On the biaxial strain in the (0001) plane required for a given volume per atom of GaPb3 (P6_3/mmc)

For GaPb3 (P6_3/mmc), the biaxial strain in the (0001) plane is sought at which the volume per atom equals 29.762 Å³ within a tolerance of 0.040 Å³. The calculations are done with MACE-MPA-0 in MACE 0.3.16. Runs are possible at 0, +1, +2 and +3 %, and at no intermediate or other setting.

At 0 %, the first calculation yields 29.025 Å³. With the value too low, the choice of the next setting follows from physics: stretching a crystal usually gives it more volume. The run at +1 % gives 29.277 Å³. A straight line through the last two runs reaches the target at about +2.9 %. The nearest available setting is +3 %, which gives 29.747 Å³. The target is thus met within the tolerance, and the search concludes after three runs.